The aim is to find the strain along [001] under uniaxial stress at which the uniaxial stress of In5SbP4 (I-4m2) reaches −0.39 GPa, within 0.08 GPa. Calculations with r2SCAN in VASP are used to answer this. Because the runs were restricted to -1.5, -0.75, +0.75 and +1.5 %, intermediate settings are not considered here.

For the first run, at +1.5 %, the value obtained is 0.86 GPa. Given that more stretching needs more tensile stress, and that the present value is too high, the setting +0.75 % follows. Its result is 0.41 GPa. From a straight line through the latest two points, the target is expected at about −0.58 %. The next run therefore uses −0.75 %, the closest available setting, and yields −0.41 GPa. Since the target of −0.39 GPa is met within the tolerance, the search stops here.